Problem: at which biaxial strain in the (001) plane does the mean nearest-neighbour distance of TiPtSi2 (P2_1/m) reach 2.4763 Å, within 0.0008 Å? We answer this with WC calculations in SIESTA. Calculations are available only at the following settings: 0, +0.75, +1.5 and +2.25 %.

A first calculation at +2.25 % returns 2.4926 Å.
Physics tells us that stretching a crystal usually moves its atoms apart. With the current value too high, the search moves to +1.5 %, which gives 2.4865 Å.
The linear estimate from the last two runs is about +0.25 %. Taking the nearest setting, 0 %, we find 2.4760 Å.
That value lies close enough to the target of 2.4763 Å, and the search stops after three runs.